Goal for B5As2P3 (R3m): find the strain along [0001] under uniaxial stress at which its density reaches 4.066 g/cm³, within 0.009 g/cm³. We calculate this with PET-OMAD-S in UPET 0.3.1. The available settings are limited to -3, -1.5, 0, +1.5 and +3 %, and the answer must be sought among these.

First run at 0 %: 3.984 g/cm³.

The value so far is too low. Since stretching a crystal usually lowers its density, the next run uses -1.5 %, which gives 4.027 g/cm³.

The linear estimate says about -2.9 %. We ran the nearest available setting, -3 %, and got 4.070 g/cm³.

That matches 4.066 g/cm³ within the tolerance. Search finished.

All runs so far, in the order we ran them:

```
strain (%),density (g/cm³)
0,3.984
-1.5,4.027
-3,4.070
```